# Screening crystals of three elements for a chosen maximum zone-centre phonon frequency without LO shift

This search covers 11 crystals of three elements. The target is a maximum zone-centre phonon frequency without LO shift of 737.4 cm⁻¹, within 20.0 cm⁻¹, and each candidate gets its own PW91 run in SIESTA 5.4.2.

Here is the volume per atom of each candidate, taken from earlier calculations.

```
candidate,volume per atom (Å³)
YSc2N3 (I4/mmm),12.717
IrWO4 (Cmmm),11.262
MgSiO3 (R-3),9.129
InH2F (P4/mmm),15.817
MgAlRh2 (Heusler),14.268
Ge2SnC (P-6m2),20.584
ZnCdPt2 (P4/mmm),16.067
Zn2CoAg (P4/mmm),13.796
CuAg5Sn2 (Pmm2),18.816
YAlN2 (R-3m),11.656
HfNiSi (half-Heusler),16.206
```

Among crystals of three elements, volume per atom and maximum zone-centre phonon frequency without LO shift mostly move in opposite directions: a larger volume per atom tends to mean a lower maximum zone-centre phonon frequency without LO shift. This guides our choice.

For YAlN2, the first candidate, the maximum zone-centre phonon frequency without LO shift is 611.8 cm⁻¹. That falls short. A smaller volume per atom should help, so we take IrWO4 with 11.262 Å³. It yields 724.2 cm⁻¹. The result meets the target of 737.4 cm⁻¹, so this is our crystal.